The question was at which biaxial strain in the (010) plane the maximum atomic spin moment of Co2Ir (Immm) reaches 1.41 μB, within 0.01 μB. It was answered by calculations with PBE in GPAW 26.7.0. The settings at which runs are possible are limited to 0, +1.5, +3 and +4.5 %.

A first run was made at 0 % and gave 1.25 μB. Since the first run already used an extreme setting and its value came out too low, the search could only continue in one direction. The next run was made at +3 %, which gave 1.41 μB. This agrees with the target of 1.41 μB within the tolerance. In total, two runs were made.